The aim is to find the biaxial strain in the (100) plane for which GaIn3S4 (Cm) has a band gap of 1.142 eV, to within 0.040 eV. Calculations with rSCAN, carried out in GPAW, serve this purpose. Prior to these calculations, the structures were relaxed with r2SCAN+D3(BJ). Only the settings -2, -1, 0, +1 and +2 % are accessible to calculation.

An initial calculation at 0 % yields 1.238 eV. This value is too high, and a single run does not indicate in which direction to proceed. A second run is therefore made at −1 %, giving 1.444 eV. The previous step moved away from the target, so the search turns to +1 %, on the opposite side. This yields 1.036 eV. The settings 0 % and +1 % are adjacent among those available, and the target of 1.142 eV lies between their results, yet neither result falls within the tolerance. The closer of the two is 0 %, with 1.238 eV. Linear interpolation between the two results places the target at about +0.5 %.